This section looks for a crystal among 12 crystals that contain titanium whose Young's modulus is 164 GPa, give or take 9 GPa. Candidates are calculated one by one with MACE-MPA-0 in MACE. The volume per atom of every candidate is already known from earlier calculations. The table below collects these values.

<table>
<tr><th>candidate</th><th>structure</th><th>volume per atom (Å³)</th></tr>
<tr><td>MgTiCo6C2</td><td>P4/mmm</td><td>10.583</td></tr>
<tr><td>ZrTi3Si3Ge</td><td>Pm</td><td>15.859</td></tr>
<tr><td>SrTiO3</td><td>R3m</td><td>12.374</td></tr>
<tr><td>Ti5Ni2PdSi8</td><td>Pm</td><td>14.162</td></tr>
<tr><td>Ti4AlInP2</td><td>P-6m2</td><td>17.432</td></tr>
<tr><td>Sr2TiGeO6</td><td>Fm-3m</td><td>11.759</td></tr>
<tr><td>Ti2Al6Co2NiCu</td><td>Pmm2</td><td>13.631</td></tr>
<tr><td>HfTi4RuC2N4</td><td>C2</td><td>9.978</td></tr>
<tr><td>Ba4Zr2HfTiO12</td><td>I4/mmm</td><td>14.711</td></tr>
<tr><td>TiAlAg</td><td>P3m1</td><td>17.074</td></tr>
<tr><td>Zr2HfTiSi4</td><td>Pm</td><td>16.780</td></tr>
<tr><td>HfTi2NbN4</td><td>P4/mmm</td><td>10.573</td></tr>
</table>

The choice is guided by earlier results for crystals that contain titanium: those whose volume per atom is larger mostly have a Young's modulus that is lower. The search opens with TiAlAg, and its Young's modulus is 71 GPa. The value falls short, so we move to Ti2Al6Co2NiCu, with a smaller volume per atom of 13.631 Å³, and obtain 169 GPa. That settles it: this is the crystal the search set out to find.